## Share of Si replaced by Ge as a handle on the lattice parameter b of TiNbSi4 (Amm2)

The goal is to find the share of Si replaced by Ge at which the lattice parameter b for TiNbSi4 (Amm2) comes to 3.532 Å, within 0.002 Å. I ran PBEsol calculations in VASP 6.6.1 at several settings. Only 0, 5, 12.5 and 25 % are available as settings for the runs, so intermediate values can't be checked directly.

I started at 25 % and got 3.560 Å. That first value was too high, and because it came from the setting at the edge of the range, there's just one direction left to try. 5 % came next and gave 3.532 Å. Good enough, as it's inside the tolerance, and the search ends there.